Target mean nearest-neighbour distance for Hf2SiN4 (I-42d): a search over biaxial strain in the (001) plane

I search for the biaxial strain in the (001) plane that brings the mean nearest-neighbour distance of Hf2SiN4 (I-42d) to 1.834 Å ± 0.001 Å, calculating with MACE-MPA-0+D3(BJ) in MACE. I can run calculations only at the following settings: -2.4, -1.2, 0, +1.2 and +2.4 %.

My first run is at 0 %. It gives 1.830 Å. The value so far is too low. Since stretching a crystal usually moves its atoms apart, I moved to +2.4 %, which gives 1.840 Å. From a straight line through the last two points, the target lies at roughly +1.0 %. I use +1.2 % and get 1.834 Å. It matches the target of 1.834 Å within the tolerance. Search complete.

All runs from this brief appear below in the order in which they were made.

```
strain (%)  mean nearest-neighbour distance (Å)
0                                         1.830
2.4                                       1.840
1.2                                       1.834
```